### Among crystals of space group P3m1, a crystal with the wanted volume per atom

The task is to find, among 14 crystals of space group P3m1, a crystal with a volume per atom of 15.676 Å³ within 0.700 Å³. We calculate one candidate after another with PET-OMat-S, using UPET 0.3.1.

Each candidate comes with a known mean atomic mass, listed in the table below.

```
candidate   mean atomic mass (u)
YAlIn2N4                      50
Al2GaSb2N                     64
GaIn2SbP2                     81
Ta3Si3Ge5C                    84
MnRhBiAs                     110
HgZnTe2                      130
SiGe4Pb3                     118
Cd3HgTe2S2                   107
LaZnAuSb2                    129
MgCd2SnS4                     62
InNiAuSn                     122
VSi4SnC4                      33
HfCr2WN4                      65
Si5Ge2Sn                      51
```

Among crystals of space group P3m1, a higher mean atomic mass mostly goes with a larger volume per atom, according to earlier results. This guides which candidate I pick next.

We begin the search with Ta3Si3Ge5C. Its volume per atom comes out as 20.299 Å³. Because the result is too high, we move to a lower mean atomic mass and choose MgCd2SnS4 (62 u). Its result is 27.223 Å³. The rule of thumb fails for MgCd2SnS4, whose result lies further from the target. Clearly the mean atomic mass does not tell the whole story, and the search goes on. To bring the result down, we look for a crystal with a lower mean atomic mass. VSi4SnC4, at 33 u, gives 13.039 Å³. Since the last value is too low, the next candidate is YAlIn2N4, with a higher mean atomic mass of 50 u. We obtain 15.292 Å³. That is close enough to 15.676 Å³, and the search ends with this crystal.